Searching crystals that contain aluminium for a chosen band gap

To find a band gap of 4.062 eV, within 0.100 eV, among 9 crystals that contain aluminium, we evaluate the candidates one at a time with HSE06@PBE in GPAW. The structures we use had previously been relaxed with a different method, r2SCAN.

The table below lists the mean atomic mass of each candidate, which is already known.

```
candidate         mean atomic mass (u)
AlInSbAs (Pmm2)                     85
RbAlF4 (P4/mmm)                     31
HfAl2PbO6 (R32)                     54
Al5GaN6 (P4/mmm)                    24
Al2PO5 (P-1)                        21
BaLaAlO4 (I4mm)                     52
Al5P4N (Imm2)                       27
Al4SbP3 (Cm)                        40
AlIn7AsP7 (Pm)                      70
```

Earlier results indicate that, within crystals that contain aluminium, the band gap is mostly smaller where the mean atomic mass is higher. This trend guides the selection. First in line is Al5P4N, with a calculated band gap of 1.294 eV. Too low, so we pick a crystal with a lower mean atomic mass. The choice is Al2PO5, at 21 u, which gives 4.789 eV. From the last two results, a linear estimate places the target at a mean atomic mass of about 22 u. We choose Al5GaN6, whose mean atomic mass of 24 u is nearest, and obtain 4.061 eV. This meets the target of 4.062 eV, so this crystal is the one sought.